Here we search for one setting. What strain along a shortest lattice vector under uniaxial stress brings the band gap of ZrHfSn4S12 (single layer) to 1.10 eV? We accept any result within 0.01 eV. The runs use VASP 6.6.1 with PBE. The answer must come from the settings we can actually run. Those are 0, +1, +2 and +4 %, and only those.

First try: 0 %. This gives 0.98 eV. We started at the extreme setting. The value was too low. So we can only move in one direction, and +1 % comes next. It gives 1.06 eV. The value improved but has not reached the target. We push on to +4 %. This gives 1.20 eV. A linear estimate gives about +1.9 %. We pick +2 %, the closest available setting. The run gives 1.13 eV. None of the settings gives a result within the tolerance. The target of 1.10 eV is bracketed by the neighbours +1 % and +2 %. Of these, +2 % comes closest, with 1.13 eV. If we join the two results by a straight line, the target sits at about +1.6 %.